For a set of 15 crystals of space group P2, a candidate with an effective hole mass of 2.49 mₑ, within 0.09 mₑ, was sought. The calculations were performed with VASP and PBE, one candidate at a time. Below, the minimum direct gap known from earlier calculations is tabulated for each of the candidates.

```
candidate    minimum direct gap (eV)
Si2GeSn3O12                    1.928
CdHgTeS                        0.427
SiSnSe4                        0.979
TiSiS4                         0.987
LaYTa2O8                       4.168
LaTa2AlO8                      3.752
ZrHfGe2S8                      1.195
ZrSn3O8                        2.175
ZrHfGe2Se8                     0.625
HfSiGeSe6                      0.702
WSiGeS6                        0.356
CaHfTa2O8                      4.093
SiSnCO6                        2.637
LuTa2AlO8                      3.862
Ba2ZnHgO4                      1.708
```

Earlier results for crystals of space group P2 show that those with a larger minimum direct gap mostly have a larger effective hole mass. This trend was used to guide the choice of candidates.

1. Initially, CdHgTeS was calculated, and its effective hole mass was found to be 0.54 mₑ.
2. A crystal with a larger minimum direct gap was required, since the result was too low. For SiSnCO6, with 2.637 eV, the calculation yielded 2.51 mₑ.

This crystal is therefore the one that was sought, and the search was ended.